**Selecting, from crystals of space group R-3, a crystal of given band gap**

This section searches 11 crystals of space group R-3 for one whose band gap equals 3.207 eV, allowing a deviation of 0.200 eV. Each candidate is calculated separately in GPAW with PBE0@PBE. The crystal structures used in these calculations had previously been relaxed with PBEsol. The mean atomic mass of each candidate is already known and is listed in the following table.

| candidate | mean atomic mass (u) |
|---|---|
| CdPdF6 | 41.6 |
| SeICl | 80.4 |
| Li8PbO6 | 23.9 |
| CsBrF6 | 40.9 |
| CdSnO3 | 55.8 |
| RbBrF6 | 34.9 |
| LiTaO3 | 47.2 |
| NaBiO3 | 56.0 |
| RbSbF6 | 40.2 |
| SrSnB2O6 | 32.4 |
| NaAsF6 | 26.5 |

In selecting candidates, use is made of the observation, based on earlier results for crystals of space group R-3, that a higher mean atomic mass is mostly associated with a smaller band gap.

The calculation for SrSnB2O6, taken first, gives 6.479 eV. The result is above the target, which points to a crystal with a higher mean atomic mass. For CdSnO3, with a mean atomic mass of 55.8 u, the value obtained is 3.439 eV. The straight line defined by the last two results reaches the target at a mean atomic mass of approximately 57.6 u. The next calculation is therefore made for NaBiO3, whose mean atomic mass of 56.0 u is closest, and gives 3.300 eV. The result matches the target of 3.207 eV within the tolerance, so this crystal is identified as the one sought.